Target: a lattice parameter a of 5.003 Å for TiMoN2 (P-6), within 0.007 Å. Calculations with PBEsol in VASP 6.6.1 search over share of Mo replaced by Cr. The search is limited to runs at 0, 33.3, 66.7 and 100 %.

At 100 %, the result is 4.896 Å. The first run sat at the edge of the settings and fell short. Only one side is left to try. 66.7 % comes next and yields 4.959 Å. On a straight line through the last two points, the target lies at about 43 %. A run at the nearest setting, 33.3 %, gives 5.000 Å. This is within tolerance of the target, 5.003 Å, and the search ends after three runs.